**Finding the pressure at which Cr4AlCuS8 (F-43m) reaches a given mean nearest-neighbour distance**

The question is this. At which pressure does the mean nearest-neighbour distance of Cr4AlCuS8 (F-43m) reach 2.2260 Å, within 0.0040 Å? Calculations with PET-OMat-S in UPET will answer it. Runs are possible at 0, 4, 8 and 12 GPa, and at no other setting.

The first run, at 8 GPa, gives 2.2544 Å.

The current value is too high. We recall that pressure usually brings the atoms closer together. This points to 12 GPa as the next setting, and the calculation gives 2.2286 Å.

That value falls within the tolerance, and the search stops here.